Choosing the share of Zn replaced by Cd that gives Zn4TeSe2S (P-42m) a target Poisson's ratio

Here is a search problem. For Zn4TeSe2S (P-42m), at which share of Zn replaced by Cd does the Poisson's ratio come to 0.299 within 0.002? The runs use Stillinger-Weber in LAMMPS. Only the settings 25, 50, 75 and 100 % are open to us, so we work with these.

The first run, at 100 %, gives 0.263. We began at one end of the range and got a value below the target. The search can only continue in one direction now. Trying 75 % gives 0.275. Using a linear estimate through the last two points gives about 25 %. The nearest setting is 25 %, and there the value is 0.299. That is close enough to the target of 0.299, and we can stop.